The task is to find, among 14 crystals that contain platinum, a crystal with a net spin moment per atom of 1.453 μB within 0.040 μB. We calculate one candidate after another with LDA, using SIESTA 5.4.2. The calculations use crystal structures that we relax beforehand with PBEsol. The following table shows the density of states near the Fermi level of the candidates, which earlier calculations provide.

```
candidate,DOS within 0.2 eV of the Fermi level (states/eV per atom)
FePt (P4/mmm),0.7
Co3Cu3Pt2 (P4mm),0.9
MnNi3Pt4 (P4mm),1.5
Fe3CoNiPt3 (P2/m),0.8
Fe2CoNi3Pt2 (Pmmm),0.7
FeNi2Pt (Cmmm),1.1
Fe3CoPt3 (Cm),1.0
Fe2Ni2Pt (R-3m),0.8
AlCoPt (half-Heusler),1.3
FeNi6Pt (Pmm2),1.3
Fe2PdPt (Pmmm),0.7
Fe2Ni4PdPt (Pmmm),0.8
MnFePdPt (Cmmm),1.1
Ni2PdPt (I-4m2),1.6
```

For crystals that contain platinum, earlier results link a higher density of states near the Fermi level to a smaller net spin moment per atom in most cases, and this guides the choice. We start with AlCoPt, whose net spin moment per atom comes out at 0.565 μB. Since the last value is too low, the next candidate is FePt, with a lower density of states near the Fermi level of 0.7 states/eV per atom. We obtain 1.599 μB. Since the last value is too high, the next candidate is Fe3CoNiPt3, with a higher density of states near the Fermi level of 0.8 states/eV per atom. We obtain 1.460 μB. The result falls within the tolerance, so this is the crystal the search is after.